## Search over pressure for a target band gap in Hg2Pb2SeS3 (P3m1)

We want to know the pressure at which Hg2Pb2SeS3 (P3m1) has a band gap of 0.429 eV, to within 0.006 eV. The runs below were done with PBE in CP2K. All crystal structures were first relaxed with PBEsol, and the calculations were then done on those structures. Keep in mind that runs exist for 0, 1.5, 3 and 4.5 GPa only.

The first run, at 1.5 GPa, gives 0.390 eV.

Too low. Since one point says nothing about the direction, we make a second run at 0 GPa, which gives 0.341 eV.

From a linear estimate based on the last two runs, the target should lie at about 2.7 GPa. Running at 3 GPa, the closest available setting, gives 0.429 eV.

That is close enough to the target of 0.429 eV, and the search ends after three runs.